### Setting the pressure to obtain a given lattice parameter c for HfO2 (P4_2/nmc)

Calculations with PBEsol in VASP locate the pressure at which the lattice parameter c of HfO2 (P4_2/nmc) comes to 5.0480 Å, accepting a deviation of 0.0060 Å. We compute this quantity only at 0, 4, 8 and 12 GPa.

We start at 0 GPa and obtain 5.1310 Å. So far the value is too high. The known trend that pressure usually shortens the lattice parameters points toward 8 GPa, and the run there produces 5.0454 Å. This result lies within the tolerance, and the search ends. Between the runs, an interpolation gives exactly 5.0480 Å at roughly 7.76 GPa.